Setting the Fermi velocity of LiMgSn (half-Heusler) through the choice of strain along [111] under uniaxial stress

At which strain along [111] under uniaxial stress does the Fermi velocity of LiMgSn (half-Heusler) come to 8.169 ×10⁵ m/s, within 0.010 ×10⁵ m/s? This is determined with PBEsol in Quantum ESPRESSO. Calculations are available only at 0, +1, +2 and +3 %.

We start at +1 %, which gives 8.319 ×10⁵ m/s. The value is too high. Since a single run gives no direction, a second run follows at 0 %, giving 8.394 ×10⁵ m/s.

From a straight line through the last two results, the target lies at about +3.0 %. We run at +3 %, the nearest setting available, and obtain 8.174 ×10⁵ m/s. This meets the target within tolerance, which ends the search.